From 12 crystals that contain selenium, a crystal is to be identified whose minimum direct gap is 1.1 eV, within 0.1 eV. The minimum direct gap is obtained one candidate at a time from PBE+D3 calculations in GPAW. The crystal structures had been relaxed with PBE before these calculations.

The table below lists the mean atomic mass of each candidate, which is already known.

| candidate | structure | mean atomic mass (u) |
|---|---|---|
| KInSe2 | I-42d | 77.97 |
| Mg4TeSeS2 | P3m1 | 45.99 |
| ZnHg2Se3 | C2 | 117.25 |
| Cd2TeSe | P3m1 | 107.85 |
| Mg4Te2SeS | Pm | 57.93 |
| BeSe | zinc blende | 43.99 |
| Zn2TeSe | P3m1 | 84.33 |
| MgZnSe2 | P3m1 | 61.91 |
| Al5AgSe8 | F-43m | 62.47 |
| BeSe | wurtzite | 43.99 |
| BaSeS | Cc | 82.79 |
| Zn2Cd4Te3Se3 | Cm | 100.01 |

The choice is guided by earlier results for crystals that contain selenium: where the mean atomic mass is higher, the minimum direct gap mostly takes a smaller value.

1. The first crystal calculated is Zn2TeSe, with a result of 0.5 eV.
2. As the value falls short of the target, the next candidate should have a lower mean atomic mass. This is KInSe2, at 77.97 u, which gives 1.4 eV.
3. The last two results, joined by a straight line, point to a mean atomic mass of about 80.09 u. The nearest candidate left is BaSeS (82.79 u), which gives 1.1 eV.

This lies within the tolerance, and the crystal is accordingly the one sought.